The task is to identify, among 10 crystals that contain phosphorus, a crystal whose effective hole mass equals 0.211 mₑ within 0.010 mₑ. Calculations are performed with r2SCAN in VASP 6.6.1 for one candidate at a time. The table below gives, for each candidate, the band gap obtained in earlier calculations.

```
candidate   structure  band gap (eV)
Ga5AsP4            Cm          1.752
Sr3P2O8          R-3m          6.436
Al3In2As4P         Cm          1.538
GaB3P4             Cm          0.642
AlIn4As4P          Cm          0.626
AlIn4AsP4          Cm          1.224
AlGa3Sb2P2         Cm          0.406
ZnAlPS            R3m          2.566
ZnGeAsP           P-4          1.209
Al3Ga3AsP5         Cm          1.842
```

For crystals that contain phosphorus, earlier results indicate that a larger band gap mostly comes with a larger effective hole mass, so the next candidate is picked accordingly. For Al3In2As4P, with which the search opens, the result is 0.401 mₑ. The result is above the target, so we continue with ZnGeAsP, a candidate with a smaller band gap (1.209 eV), and obtain 0.162 mₑ. To raise the value toward the target, a crystal with a larger band gap is chosen next: AlIn4AsP4, at 1.224 eV, which gives 0.205 mₑ. That agrees with the target of 0.211 mₑ closely enough, so this is the crystal in question, and the search stops.